Problem: find the biaxial strain in the (010) plane for which the density of TaW3Se8 (Pmm2) equals 8.803 g/cm³ within a tolerance of 0.020 g/cm³. Calculations use rev-vdW-DF2 in VASP 6.6.1. Consider only -1.6, -0.8, 0, +0.8 and +1.6 %, since runs at any other setting are not possible here.

We begin at 0 % and obtain 9.036 g/cm³. With the value too high, the next setting is chosen on the side indicated by the fact that stretching a crystal usually lowers its density. This is +0.8 %, and the result is 8.923 g/cm³. A straight line through the last two runs reaches the target at about +1.65 %. The nearest available setting is +1.6 %, which gives 8.812 g/cm³. The tolerance is satisfied, and the search is complete.